To find which of 9 crystals of three elements reaches a volume per atom of 23.2 Å³ (within 1.0 Å³), candidates were run one by one with PBE in VASP 6.6.1.

For guidance, the table gives the already known mean atomic mass of every candidate.

| candidate | mean atomic mass (u) |
|---|---|
| Li3V3Sb2 (R-3m) | 52 |
| HfIn2Se5 (P4/mmm) | 100 |
| Al4B3Sb (P1) | 33 |
| MgSi3N2 (Fmmm) | 23 |
| KNd2Sb3 (R-3m) | 115 |
| GeSnP6 (R3m) | 47 |
| AlBiO4 (F-43m) | 50 |
| W4HS8 (Cm) | 76 |
| YTaI6 (P4/mmm) | 129 |

Earlier results for crystals of three elements show that those with a higher mean atomic mass mostly have a larger volume per atom. This guides the choice of candidates.

Run 1: GeSnP6, with 20.1 Å³. Since the result falls short, Li3V3Sb2 is chosen for its higher mean atomic mass of 52 u. Result: 15.6 Å³. Li3V3Sb2 goes against the rule of thumb, showing that mean atomic mass does not fully determine the result. Further candidates follow. Next, W4HS8, picked for its higher mean atomic mass of 76 u because the last value was too low. It returns 20.2 Å³. A straight line through the last two results puts the target at a mean atomic mass of about 92 u. Of the remaining candidates, HfIn2Se5 comes nearest (100 u), and it gives 22.6 Å³. This is the crystal the search was looking for, so it ends here.